To find which of 11 crystals that contain bromine reaches a bulk modulus of 16.9 GPa (within 1.0 GPa), I ran PBE in SIESTA 5.4.2 on one candidate after another. For each candidate, the mean nearest-neighbour distance is known from earlier calculations and is shown below.

```
candidate    structure  mean nearest-neighbour distance (Å)
Na4Br3F          Pm-3m                               2.9168
Cs3Rb2I3Br2     I4/mmm                               3.6107
GaBi3Br3         Pm-3m                               3.0887
Sc2BiBrO4       P4/mmm                               2.2011
Cu4Br3Cl         Pm-3m                               2.6864
SrLi4Se2Br2     P4/mmm                               2.6544
Tl3Br2Cl         P-6m2                               3.3427
K4H3Br           Pm-3m                               3.0860
Li4I3Br          Pm-3m                               2.9503
Li2IBr          P4/mmm                               2.8793
Cs4IBr3          Im-3m                               3.7908
```

Earlier results for crystals that contain bromine suggest that the bulk modulus is mostly lower when the mean nearest-neighbour distance is larger. That guided my choice.

I began with GaBi3Br3. Its bulk modulus comes out at 37.3 GPa. With the value too high, the next candidate is Cs3Rb2I3Br2, with a larger mean nearest-neighbour distance (3.6107 Å). It yields 14.5 GPa. To bring the value up, Tl3Br2Cl is chosen for its smaller mean nearest-neighbour distance (3.3427 Å). Result: 17.1 GPa. This is the one, and the search ends here.